### Screening crystals that contain titanium for a chosen formation energy

Our task is to find, among 11 crystals that contain titanium, a crystal with a formation energy of -1.8766 eV/atom, within 0.0900 eV/atom. Each candidate is calculated in turn with r2SCAN, using VASP 6.6.1. Each candidate's volume per atom is already available from earlier calculations, and the table below sets these values out.

```
candidate,structure,volume per atom (Å³)
Ti5CN4,R-3m,9.653
HfTi2Pb3O9,Pmm2,13.278
TiNbN2,P2/m,10.267
HfTiTa2Si8,Cm,15.024
TiPt6Si2,P-6,14.996
TiAl,CsCl type,15.947
HfTi3Si4Ge4,C2,15.405
ZrTiSiGe,Pm,16.806
Ti4VN5,Immm,9.352
Li2TiO3,C2/c,8.583
Zr2TiMoSi8,Amm2,15.390
```

For crystals that contain titanium, earlier results suggest that the volume per atom and the formation energy tend to rise together: a larger volume per atom mostly comes with a higher formation energy. This helps us choose among the candidates.

The first candidate is HfTiTa2Si8, and the calculation gives a formation energy of -0.3929 eV/atom. As the last result is too high, we pick TiNbN2, whose volume per atom of 10.267 Å³ is smaller, and find -1.5809 eV/atom. A linear estimate from the last two results places the target near a volume per atom of 9.083 Å³. Among those left, Ti4VN5 comes closest with 9.352 Å³, and the calculation gives -1.8178 eV/atom. With -1.8178 eV/atom, Ti4VN5 meets the target of -1.8766 eV/atom, after three runs in all.